**Screening crystals with the rock-salt structure for a target lattice parameter a**

This study searches among 10 crystals with the rock-salt structure for one with a lattice parameter a of 5.0924 Å, to within 0.0700 Å, calculating candidates one by one with WC in SIESTA 5.4.2. Each candidate's mean atomic mass, which is already available, is given in the table below.

<table>
<tr><th>candidate</th><th>mean atomic mass (u)</th></tr>
<tr><td>SnO</td><td>67.35</td></tr>
<tr><td>PbS</td><td>119.63</td></tr>
<tr><td>KH</td><td>20.05</td></tr>
<tr><td>FeTe</td><td>91.72</td></tr>
<tr><td>LuBi</td><td>191.97</td></tr>
<tr><td>NaCl</td><td>29.22</td></tr>
<tr><td>BN</td><td>12.41</td></tr>
<tr><td>ScN</td><td>29.48</td></tr>
<tr><td>LiCl</td><td>21.20</td></tr>
<tr><td>KCl</td><td>37.27</td></tr>
</table>

The search is guided by a trend seen in earlier results for crystals with the rock-salt structure, where a higher mean atomic mass mostly comes with a larger lattice parameter a.

We begin with KCl, for which the calculation gives 6.2377 Å. The value is above the target. The next candidate therefore has a lower mean atomic mass: BN, at 12.41 u, gives 3.4997 Å. A straight line through the last two results puts the target at a mean atomic mass of about 26.87 u. Of the crystals left, NaCl comes nearest (29.22 u), and it gives 5.6278 Å. Joining the last two results with a straight line points to a mean atomic mass of about 24.99 u. Among those still untried, LiCl (21.20 u) is nearest, and its result is 5.0804 Å. The result falls within the tolerance, so this crystal is the one sought, found after four runs.